Using r2SCAN in VASP, we search 12 films with (10-10) faces that contain sulfur for one with an electron affinity of 3.423 eV, allowing a deviation of 0.080 eV. Candidates are calculated one at a time. Earlier calculations give the mean nearest-neighbour distance for every candidate, as shown in the following table.

```
candidate          crystal structure    film  mean nearest-neighbour distance (Å)
HgS(10-10)                  wurtzite  14.4 Å                               2.5170
BeS(10-10)                  wurtzite  17.7 Å                               2.0735
MgPb3S4(10-10)                  R-3m   3.5 Å                               2.5602
CdPbSeS(10-10)                P6_3mc   7.1 Å                               2.6396
MgS(10-10)                    P6_3mc   6.9 Å                               2.3789
ZnS(10-10)                  wurtzite   9.8 Å                               2.2731
CdS(10-10)                 NiAs type   6.6 Å                               2.6735
ZnPbSeS(10-10)                P6_3mc   6.8 Å                               2.4935
MgZn3Cd2S6(10-10)               P31m   5.9 Å                               2.3229
Zr2HfS6(10-10)                 P-3m1   8.1 Å                               2.4432
Mg3Se2S(10-10)                 P-3m1   6.6 Å                               2.4338
Cd2SeS(10-10)                 P6_3mc   7.3 Å                               2.5055
```

In earlier results for films with (10-10) faces that contain sulfur, the mean nearest-neighbour distance and the electron affinity mostly rise together, so a larger mean nearest-neighbour distance points to a larger electron affinity. This guides the choice.

A first calculation for MgS(10-10) gives 3.544 eV. Too high. The next choice is MgZn3Cd2S6(10-10), with a smaller mean nearest-neighbour distance of 2.3229 Å, and it yields 3.463 eV. The search ends here, as this crystal matches what we were looking for.